The task was to find which of 8 crystals of 5 elements had a band gap of 1.78 eV, within 0.05 eV. The band gap was calculated with revPBE in VASP for one candidate at a time. All structures used here had first been relaxed with PBE.

The mean atomic mass of each candidate was already known and is listed below.

| candidate | structure | mean atomic mass (u) |
|---|---|---|
| Ba2NaLaTi4O12 | P4/mmm | 41.0 |
| Zn3Be2Te3SeS | Pm | 70.8 |
| Zn6Be4Te6Se3S | Pm | 73.1 |
| CsRbP2H4O8 | Pm | 25.8 |
| NaLaTi4Pb2O12 | P-42m | 48.0 |
| Cs2Sn2IBrCl4 | P4/mmm | 85.2 |
| Zn6Be4Te6SeS3 | Pm | 68.5 |
| NaCa2LaTi4O12 | P-42m | 31.3 |

Among crystals of 5 elements, earlier results indicated that the band gap was mostly smaller where the mean atomic mass was higher. The search was guided by this. The first candidate was CsRbP2H4O8, whose band gap came out at 5.26 eV. Because the last result was too high, Zn6Be4Te6Se3S, with a higher mean atomic mass of 73.1 u, was calculated next and gave 0.85 eV. A linear estimate based on the last two results gave a mean atomic mass of about 63.1 u. Zn6Be4Te6SeS3, with 68.5 u, came nearest of the candidates left and gave 0.62 eV. Against expectation from the rule of thumb, the value for Zn6Be4Te6SeS3 moved away from the target, so other factors besides mean atomic mass played a part. The search was continued. Because the last result was too low, NaLaTi4Pb2O12, with a lower mean atomic mass of 48.0 u, was calculated next and gave 1.76 eV. This was the crystal we had been looking for, and the search ended there.